### Crystals that contain aluminium: search for a set band gap

The target was a band gap of 4.96 eV, within 0.20 eV, among 10 crystals that contain aluminium. Each candidate was calculated separately with HSE06 in the unnamed plane-wave code. The geometries used here came from an earlier relaxation with LDA. Each candidate was listed with its mean atomic mass, which was known beforehand.

```json
[
  {"candidate": "AlGa4In3As8", "structure": "R3m", "mean atomic mass (u)": 78.11},
  {"candidate": "AlGa4In3Sb8", "structure": "R3m", "mean atomic mass (u)": 101.53},
  {"candidate": "GaAlN2", "structure": "Cm", "mean atomic mass (u)": 31.18},
  {"candidate": "ScAlGa2O6", "structure": "Cm", "mean atomic mass (u)": 30.74},
  {"candidate": "AlInCdO4", "structure": "R3m", "mean atomic mass (u)": 45.46},
  {"candidate": "LaAlO3", "structure": "cubic perovskite", "mean atomic mass (u)": 42.78},
  {"candidate": "TaAlO4", "structure": "Pc", "mean atomic mass (u)": 45.32},
  {"candidate": "Al2InBAs4", "structure": "R3m", "mean atomic mass (u)": 59.91},
  {"candidate": "AlGa4In3P8", "structure": "R3m", "mean atomic mass (u)": 56.13},
  {"candidate": "LaScAl2O6", "structure": "P4/mmm", "mean atomic mass (u)": 33.38}
]
```

The choice of candidates followed earlier results for crystals that contain aluminium, in which a higher mean atomic mass mostly came with a smaller band gap. The first candidate, AlGa4In3Sb8, gave a band gap of 0.56 eV. A result that low called for a lower mean atomic mass. The next candidate, TaAlO4, with a mean atomic mass of 45.32 u, gave 4.93 eV. This was the crystal that had been looked for, and the search ended.